For SiGeSn (Pmm2), we look for the strain along [001] under uniaxial stress that gives a mean nearest-neighbour distance of 2.5031 Å within 0.0004 Å. The mean nearest-neighbour distance is calculated with PBEsol, using VASP. For this question, the set of allowed settings is fixed: -1.5, -0.75, 0, +0.75 and +1.5 %.

The first run, at 0 %, gives 2.5050 Å. The next run uses −0.75 % and gives 2.5029 Å. This choice follows from two facts: the value so far is too high, and stretching a crystal usually moves its atoms apart.

The result meets the target of 2.5031 Å within the tolerance. The search stops here. Exactly 2.5031 Å would lie at about −0.679 %, by interpolation between the runs.